The task is to determine at which pressure the static permittivity of GeO2 (rutile) comes to 13.23 within 0.09. Each run is a PBEsol calculation in VASP. The setting cannot be varied freely here, because results can be obtained at 0, 5, 10 and 15 GPa and at no other values.

Starting at 0 GPa, we find 13.94. With the first setting taken from one end of the range, the value it gives is too high, and so the search can only continue in one direction. Moving on to 10 GPa, we obtain 12.63. From a linear estimate through the last two runs, the target should lie near 5.4 GPa. The closest setting on offer is 5 GPa, which gives 13.18. This is within the tolerance of the target, so the search ends here.